## A search among crystals that contain selenium for a given band gap

The question is which of the 15 crystals that contain selenium reaches a band gap of 2.00 eV within 0.08 eV. Each candidate gets its own calculation with PBE in Elk 10.4.9. The structures were relaxed with r2SCAN before these calculations.

The mean atomic mass of each candidate is already known:

\begin{tabular}{lrr}
\hline
candidate & structure & mean atomic mass (u) \\
\hline
Be4TeSe3 & P-43m & 50.07 \\
MgSe & rock salt & 51.64 \\
CdSnSe2 & P4/mmm & 97.27 \\
Zn4Te2SeS & P3m1 & 78.47 \\
CdSe & wurtzite & 95.69 \\
Cu3Se2 & P-42\_1m & 69.72 \\
Pd4Se & P-42\_1c & 100.93 \\
CaSe & rock salt & 59.52 \\
Au3Se2 & P-42\_1m & 149.77 \\
Hg4Te2SeS & P3m1 & 146.07 \\
ZnSe & zinc blende & 72.18 \\
Zn4TeSe3 & P-43m & 78.25 \\
SnPbSe2 & R-3m & 120.96 \\
MoSnSe4 & Imma & 88.42 \\
Ga2HgSe4 & I-4 & 93.70 \\
\hline
\end{tabular}

Earlier results for crystals that contain selenium show that a higher mean atomic mass mostly goes with a smaller band gap. This guides the choice among the candidates.

The search starts with Pd4Se, whose band gap is 0.00 eV. This is below the target. A candidate with a lower mean atomic mass is needed, and MgSe (51.64 u) is chosen. It gives 1.79 eV. That is too low. The next candidate has a lower mean atomic mass. It is Be4TeSe3, at 50.07 u, and it gives 2.05 eV. Its value meets the target of 2.00 eV. This is the crystal that was looked for.